## Finding the biaxial strain in the (010) plane that gives Si2GeN4 (Pm) a chosen band gap

Calculations with GFN1-xTB in tblite are used to find the biaxial strain in the (010) plane at which the band gap of Si2GeN4 (Pm) comes to 4.154 eV, within 0.020 eV. The choice is limited to -2.25, -1.5, -0.75 and 0 %, since these are the only settings at which runs can be made.

At 0 %, the first run yields 3.963 eV. The first run used a setting at one end of the available range, and its result was too low. Only settings on one side of it remain, so the next run uses -1.5 %, which gives 4.324 eV. Following a straight line through the last two runs, the target lies near -0.79 %. The next run uses -0.75 %, the nearest setting, and gives 4.161 eV. The result lies within the tolerance, and the search stops here.